Here we're looking for the biaxial strain in the (001) plane that gives In2SeS2 (Cc) a volume per atom of 22.27 Å³, within 0.06 Å³. The calculations are done with PET-MAD-S 1.6 in UPET. We can only run it at -4.5, -3, -1.5 and 0 %, so those are the settings to pick from.

At 0 %, the result is 23.39 Å³.

We know that stretching a crystal usually gives it more volume. With the current value too high, the sensible next step is -3 %, and that gives 22.63 Å³.

The linear estimate from the last two runs puts the target at about -4.4 %. At -4.5 %, the nearest option, we get 22.23 Å³.

That's within the tolerance of the target, so we can stop here.

The table below lists every run described so far, in the order it was made.

<table>
<tr><th>strain (%)</th><th>volume per atom (Å³)</th></tr>
<tr><td>0</td><td>23.39</td></tr>
<tr><td>-3</td><td>22.63</td></tr>
<tr><td>-4.5</td><td>22.23</td></tr>
</table>